Using PBEsol in the unnamed code, we vary the biaxial strain in the (100) plane for AlGaInSb3 (Imm2) until its minimum optical phonon frequency comes to 39.1 cm⁻¹, within 0.4 cm⁻¹. Runs are possible only at the following settings: -2, -1, 0, +1 and +2 %.

The search begins with a run at 0 %, which gives 41.0 cm⁻¹. We are above the target and cannot yet tell which way to move, so we run at +1 %. The result is 42.3 cm⁻¹. From the last two runs, a linear estimate places the target at about -1.5 %. At -1 %, the nearest available setting, we obtain 38.9 cm⁻¹. That is within the tolerance, which ends the search after three runs.